### Density of Ga3Co2Ir (P4/mmm) as a function of pressure

Question: at which pressure does the density of Ga3Co2Ir (P4/mmm) reach 12.18 g/cm³, within 0.02 g/cm³? The answer is obtained from PBEsol calculations in VASP 6.6.1. Calculations are available only at 0, 3, 6 and 9 GPa.

The search begins at 0 GPa with a result of 11.72 g/cm³. The result is too low. The next setting, 3 GPa, was taken on the side indicated by the fact that pressure raises the density. It gave 11.88 g/cm³. By a linear estimate from the two latest runs, the target lies at about 8.6 GPa. The run is made at 9 GPa, the nearest possible setting, and gives 12.18 g/cm³. The deviation from the target 12.18 g/cm³ is within the tolerance, so the search stops here.